Selecting a crystal by minimum direct gap from crystals that contain strontium

Of 15 crystals that contain strontium, one is sought whose minimum direct gap comes to 7.20 eV, within 0.30 eV. Each candidate is calculated in turn with WC in Elk 10.4.9. The crystal structures were relaxed with PBEsol beforehand. The mean atomic mass of the candidates, known in advance, is listed below.

```
candidate         structure  mean atomic mass (u)
SrSe              rock salt                  83.3
Sr2H2BrCl              P4mm                  48.8
SrO               rock salt                  51.8
SrCaF4               P4/nmm                  33.9
CsSrF3     cubic perovskite                  55.5
Sr2SeS               P4/mmm                  71.6
KSr2AsBr2             P-6m2                  74.8
KSr2AsI2              P-6m2                  90.5
Sr3SbN                Pm-3m                  79.7
SrHfO3     cubic perovskite                  62.8
SrTiO3     cubic perovskite                  36.7
KSr2AsCl2             P-6m2                  60.0
BaSrF4               P4/nmm                  50.2
SrZrO3     cubic perovskite                  45.4
Sr2Si          antifluorite                  67.8
```

For crystals that contain strontium, earlier results link a higher mean atomic mass to a smaller minimum direct gap in most cases. The choice of the next candidate follows this trend. The first candidate is KSr2AsI2, with a minimum direct gap of 0.99 eV. The result is too low. A crystal with a lower mean atomic mass follows, SrZrO3 at 45.4 u, and gives 3.59 eV. Too low, so the search moves to a lower mean atomic mass. The choice is SrCaF4, with 33.9 u, which gives 7.08 eV. Its result meets the target of 7.20 eV within the tolerance, and the search among the crystals ends.